**Locating a desired value of ionisation energy among films that contain chlorine**

To find which of 12 films that contain chlorine reaches an ionisation energy of 5.043 eV to within 0.090 eV, candidates were calculated in turn using PBE as implemented in Quantum ESPRESSO 7.5. Before the calculations, the structures were relaxed with PBEsol.

The band gap of each candidate is known from earlier calculations and is listed in the following table.

| candidate | crystal structure | film | band gap (eV) |
|---|---|---|---|
| NaCl(001) | rock salt | 5.6 Å | 5.106 |
| Na2HCl(11-20) | – | 7 Å, Cl at the surface | 3.328 |
| LiCl(001) | rock salt | 15.4 Å | 5.942 |
| NaClO3(001) | P2_1/m | 18.7 Å | 5.068 |
| CsCl(001) | rock salt | 10.4 Å | 4.731 |
| Cu2BrCl(010) | Pmc2_1 | 19.9 Å | 0.857 |
| Na4H2BrCl(11-20) | – | 7 Å, Br at the surface | 3.330 |
| GeSnPCl(11-20) | R3m | 7.8 Å | 0.477 |
| Si3Cl(111) | – | 9 Å, H-capped, Cl at the surface | 0.928 |
| LiAgCl2(10-10) | R-3m | 4.3 Å | 1.532 |
| CuCl(11-20) | wurtzite | 7.4 Å | 1.400 |
| Na4H2ClF(11-20) | – | 7 Å, F at the surface | 2.880 |

The choice was guided by earlier results for films that contain chlorine, in which a larger band gap usually accompanied a higher ionisation energy. Starting with NaCl(001), the calculation gives an ionisation energy of 6.825 eV. Since the value exceeds the target, the next candidate is LiAgCl2(10-10), whose band gap is smaller at 1.532 eV. Its result is 5.242 eV. Drawing a straight line through the last two points suggests a band gap of roughly 1.083 eV, and Si3Cl(111), at 0.928 eV, is the closest candidate left. Its value is 5.700 eV. With Si3Cl(111), the result moved away from the target despite the rule of thumb, a sign that the band gap does not account for everything. As the value is above the target, GeSnPCl(11-20) is chosen next for its smaller band gap of 0.477 eV, and it gives 4.630 eV. From the last two results, a linear estimate points to a band gap of about 0.651 eV. Among the crystals not yet calculated, Cu2BrCl(010) lies nearest, at 0.857 eV, and gives 4.988 eV. This crystal is therefore the one that was sought, and the search ended there.